# Searching crystals that contain yttrium for a target refractive index

The aim was to find, among 11 crystals that contain yttrium, a crystal whose refractive index equals 2.049 to within 0.040. Each candidate was calculated in turn using PBE in VASP 6.6.1. Values of minimum direct gap for each candidate, taken from earlier calculations, are listed below.

| candidate | structure | minimum direct gap (eV) |
|---|---|---|
| YAlO3 | P3m1 | 2.885 |
| YScO3 | P3m1 | 3.912 |
| Y2TaNbO8 | C2 | 3.978 |
| Y2O3 | R-3c | 4.609 |
| Y2AlGaO6 | R-3 | 4.695 |
| YSc2InN4 | R3m | 1.568 |
| YGaN2 | P-4m2 | 1.662 |
| YGaO3 | R-3c | 3.710 |
| YAlN2 | R-3m | 2.133 |
| Y2O3 | Pbcn | 4.327 |
| YScGaN3 | P3m1 | 1.830 |

For crystals that contain yttrium, previous calculations indicate that those with a larger minimum direct gap mostly have a lower refractive index, and the next candidate was chosen on this basis. The search started with YGaO3, yielding 2.153. The result lies above the target. The next candidate, Y2TaNbO8, has a larger minimum direct gap (3.978 eV) and gave 2.168. The result for Y2TaNbO8 moved away from the target, contrary to the rule of thumb, which indicates that the minimum direct gap is not the only factor. The search was nevertheless continued. To lower the value, a candidate with a larger minimum direct gap was selected. Y2O3 (R-3c), with 4.609 eV, gave 2.035. As the value lies within the tolerance, this is the crystal sought, found after three runs.